# Selection from crystals of space group Cm by volume per atom

Which of 13 crystals of space group Cm has a volume per atom of 28.6 Å³ within 0.8 Å³? To answer this, the volume per atom was calculated candidate by candidate using PBEsol in Quantum ESPRESSO. The candidates and their known values of mean atomic mass are given in the table below.

```
candidate     mean atomic mass (u)
Y2SiGeO7                     35.50
YScAlN3                      33.81
ScAl3O6                      22.19
AlB3SbN3                     27.90
NbW2CN2                      83.44
KNO2                         21.28
TiNbCN                       41.70
AlGaIn4Sb6                  107.21
AlBAs2                       46.91
AlGaIn2SbAs3                 84.11
ScAl2GaInN5                  35.35
CdCoSe2                      82.32
In3SbAsP                     95.35
```

Among crystals of space group Cm, a higher mean atomic mass has mostly gone with a larger volume per atom in earlier results, and the selection was made accordingly.

1. The search starts with CdCoSe2, which gives 23.2 Å³.
2. To raise the result, a candidate with a higher mean atomic mass was selected: AlGaIn4Sb6, with 107.21 u. It gives 32.5 Å³.
3. Linear estimate: a mean atomic mass of about 96.77 u. Nearest remaining candidate: In3SbAsP, with 95.35 u. Result: 29.1 Å³.

This crystal is the one sought, and the search ends after three runs.